**Biaxial strain in the (001) plane as a control on the mean nearest-neighbour distance of AlGa2InPN3 (Pm)**

The aim is to find the biaxial strain in the (001) plane at which AlGa2InPN3 (Pm) attains a mean nearest-neighbour distance of 2.026 Å, to within 0.001 Å. Calculations with RPBE in VASP provide the answer. Only the settings -3, -2, -1 and 0 % enter the calculations, so the answer must come from among them.

We begin at 0 % and obtain 2.046 Å. The value so far is too high. Since stretching a crystal usually moves its atoms apart, the search moves to -1 %, which gives 2.040 Å. The two most recent runs define a straight line that meets the target at about -3.3 %. The run at -3 %, the nearest available setting, gives 2.026 Å. The value now falls within the tolerance, which ends the search after three runs.